Sought: which of 15 crystals that contain lithium has a maximum zone-centre phonon frequency without LO shift of 695.10 cm⁻¹, within 20.00 cm⁻¹. The maximum zone-centre phonon frequency without LO shift is calculated with MACE-MPA-0+D3(BJ) in MACE 0.3.16, one candidate at a time. The candidates and their bulk modulus, taken from earlier calculations:

```
candidate   structure  bulk modulus (GPa)
Li2AlGaO4          Pc                  96
Li2Mg2CO          R3m                  92
LiInSn2O6        Pmm2                  94
Li2TaNbO6         R-3                 147
RbLiTa2O6       Fm-3m                 190
Li2NbBiO6         R-3                 127
Li2HfTeO6          R3                 128
Li4I3Cl          P3m1                  16
LiCl         wurtzite                  26
LiScNbAlO6         Pm                 100
LiSbSe2            Cm                  39
LiBrO3            R3m                  23
Li2TaNbO6        Pmm2                 118
LiInS2           R-3m                  66
CsLiTa2O6       Fm-3m                 184
```

Among crystals that contain lithium, a higher bulk modulus has mostly gone with a higher maximum zone-centre phonon frequency without LO shift in earlier results. The choice is guided by this. The search starts with Li2AlGaO4, for which a maximum zone-centre phonon frequency without LO shift of 770.69 cm⁻¹ is obtained. Above target, so the next candidate has a lower bulk modulus: LiInS2 at 66 GPa, giving 306.13 cm⁻¹. The last two results, joined by a straight line, point to a bulk modulus of about 91 GPa. Nearest among those left is Li2Mg2CO (92 GPa), which gives 576.58 cm⁻¹. The value lies below the target. A higher bulk modulus is therefore sought, and LiInSn2O6, at 94 GPa, gives 696.51 cm⁻¹. With this, a crystal matching the target of 695.10 cm⁻¹ is identified. The search ends here.